The basal-plane lattice thermal conductivity at 300 K as a search criterion across crystals that contain indium

We look among 14 crystals that contain indium for one with a basal-plane lattice thermal conductivity at 300 K of 37.95 W/(m K), within 2.00 W/(m K). The basal-plane lattice thermal conductivity at 300 K is calculated for one candidate at a time, with PET-MAD-S 1.6 in UPET 0.3.1.

The table lists the Debye temperature of each candidate, taken from earlier calculations.

| candidate | elastic Debye temperature (K) |
|---|---|
| AlGa2InSb4 (P3m1) | 237.4 |
| In3SbAsP (P3m1) | 228.4 |
| Al3GaInAs5 (R3m) | 328.8 |
| GaIn6Sb7 (R3m) | 201.6 |
| Al3GaInP5 (R3m) | 435.3 |
| Al2GaIn2As5 (R3m) | 295.0 |
| Al2GaIn2Sb5 (R3m) | 226.1 |
| ScInN2 (R3m) | 414.3 |
| AlInAs2 (R3m) | 287.8 |
| LuScInN3 (I4mm) | 559.9 |
| ScIn5N6 (P3m1) | 388.7 |
| Al2GaInSb4 (P3m1) | 242.9 |
| GaIn2SbAs2 (I-4m2) | 240.0 |
| Al2GaIn2P5 (R3m) | 378.6 |

Among crystals that contain indium, those with a higher Debye temperature mostly have a higher basal-plane lattice thermal conductivity at 300 K, according to earlier results. The search uses this trend.

1. A first calculation, for AlInAs2, gives 26.36 W/(m K).
2. Since this is too low, a crystal with a higher Debye temperature is taken next: Al3GaInAs5, with a Debye temperature of 328.8 K, which gives 29.86 W/(m K).
3. Linear estimate: a Debye temperature of about 423.6 K. Nearest remaining candidate: ScInN2, at 414.3 K. Result: 72.25 W/(m K).
4. By a straight line through the last two points, the target lies near a Debye temperature of 345.1 K. We take Al2GaIn2P5, with 378.6 K, and obtain 38.28 W/(m K).

This crystal matches the target of 37.95 W/(m K). No further candidates are needed.